### Target mean nearest-neighbour distance of GeSnO3 (Amm2) and the corresponding pressure

A mean nearest-neighbour distance of 1.976 Å, within 0.001 Å, was sought for GeSnO3 (Amm2) by varying the pressure. All runs were performed with PBE in GPAW. Calculations can be performed only at the following settings: 0, 2.5, 5 and 7.5 GPa.

The first run, at 0 GPa, gave 1.983 Å.

Because pressure usually brings the atoms closer together, a value that is too high indicates on which side the next setting should lie. Accordingly, 2.5 GPa was tried, with a result of 1.976 Å. The value agrees with the target of 1.976 Å within the tolerance, and the search was therefore stopped after two runs.